At which biaxial strain in the (001) plane does the minimum direct gap of Zn2CdHgTe4 (Cm) reach 0.834 eV, within 0.003 eV? We answer this with GLLB-SC calculations in GPAW 26.7.0. Structures were relaxed beforehand with r2SCAN. Calculations are available only at -1, -0.5, 0, +0.5 and +1 %.

The first run, at +1 %, gives 0.719 eV. The opening run at an extreme setting came out too low, which leaves settings on one side only. At 0 %, the value is 0.832 eV. This meets the target of 0.834 eV within tolerance, ending the search after two runs.